Which share of B replaced by Ga gives BP (zinc blende) the maximum zone-centre vibration frequency we want

For BP (zinc blende), I look for the share of B replaced by Ga at which the maximum zone-centre vibration frequency comes to 662 cm⁻¹, within 20 cm⁻¹, using PET-OMAD-S in UPET 0.3.1. The available runs cover 0, 25, 50, 75 and 100 %, with nothing in between.

Starting at 100 %, I get a value of 355 cm⁻¹. A value below the target came from the very first run, which used an extreme setting. Only the settings on the opposite side are left, and 75 % is tried next, giving 580 cm⁻¹.

The step helps but falls short, so 50 % is next. It gives 662 cm⁻¹. It falls within the tolerance, which ends the search after three runs.

You can find every run from above in this table, kept in the order in which I made them.

| share replaced (%) | max. vibration at Γ (cm⁻¹) |
|---|---|
| 100 | 355 |
| 75 | 580 |
| 50 | 662 |